At what biaxial strain in the (100) plane does HfTi5N6 (C2/m) have a strain normal to the plane of -0.63 %, to within 0.10 %? I find out with calculations in VASP, using r2SCAN. I can only run calculations at the following settings: -2.4, -1.2, +1.2 and +2.4 %.

At -2.4 % the result is 1.06 %.

I next try +1.2 %, because the current value is too high and a crystal that is stretched in a plane usually gets thinner across it. The run gives -0.57 %. This meets the target of -0.63 % within the tolerance, so no further run is needed.